Which of the crystals that contain zinc has the wanted formation energy?

We look for a formation energy of -0.8367 eV/atom, to within 0.0100 eV/atom, among 9 crystals that contain zinc, calculating the candidates one by one with r2SCAN in GPAW.

Each candidate comes with a known mean atomic mass, as listed below.

```
candidate,structure,mean atomic mass (u)
Mg3Zn3Te5Se,P3m1,82
Na4ZnCdS4,I222,40
Zn3CuO4,Cm,40
Mg3ZnCd4Te5Se3,Pm,91
Zn2Cd3Se2S3,Cm,72
ZnCd3Se4,Pmc2_1,90
ZnAu2SnS4,I-4,88
ZrZnCu2Se4,Ama2,75
Zr2Zn4SiGeN8,P1,41
```

For crystals that contain zinc, earlier results suggest that the formation energy is mostly higher where the mean atomic mass is higher. We let this guide the search. We start with Zn3CuO4, which gives -1.2998 eV/atom. Too low, so we move to a higher mean atomic mass and try Mg3Zn3Te5Se (82 u). Its result is -0.8167 eV/atom. From the last two results, a straight line reaches the target at a mean atomic mass of about 80 u. We take ZrZnCu2Se4 (75 u), the nearest remaining candidate, and get -0.7804 eV/atom. For ZrZnCu2Se4 the result moved the wrong way, against the rule of thumb, which shows that the mean atomic mass does not settle everything. The search continues. To bring the result down, we choose Zn2Cd3Se2S3, whose mean atomic mass is lower at 72 u. The calculation gives -0.8385 eV/atom. This crystal meets the target of -0.8367 eV/atom within the tolerance, which ends the search after four runs.